Among 11 crystals that contain arsenic, we looked for a crystal whose band gap came to 0.457 eV, to within 0.060 eV, running PBE in Elk for one candidate at a time. We did not relax the structures in these runs. That had been done beforehand with LDA. The table below gave the mean atomic mass of each candidate, known before the search started.

\begin{tabular}{lrr}
\hline
candidate & structure & mean atomic mass (u) \\
\hline
GaInSbAs & P3m1 & 95.31 \\
Al3AsP2 & Imm2 & 36.30 \\
In3AsP2 & Imm2 & 80.22 \\
Al6SbAs5 & P3m1 & 54.86 \\
AlBAs2 & R3m & 46.91 \\
Al2AsP & P-4m2 & 39.96 \\
ZrAs & rock salt & 83.07 \\
Ga3As2P & I-4m2 & 65.00 \\
NbAs & rock salt & 83.91 \\
Al3As2P & I-4m2 & 43.63 \\
In3AsP2 & P3m1 & 80.22 \\
\hline
\end{tabular}

Earlier work on crystals that contain arsenic had shown that a higher mean atomic mass mostly meant a smaller band gap, so we chose accordingly.

First up was Al2AsP. Its band gap was 1.204 eV. With the result above the target, we chose Ga3As2P, which had a higher mean atomic mass at 65.00 u, and got 1.104 eV. To bring the value down, the next pick had a higher mean atomic mass. It was NbAs, whose mean atomic mass was 83.91 u, and the result was 0.000 eV. That was too low, so the next crystal had a lower mean atomic mass. It was In3AsP2 (Imm2), with 80.22 u, and it gave 0.431 eV. So this crystal was the one, and the search ended.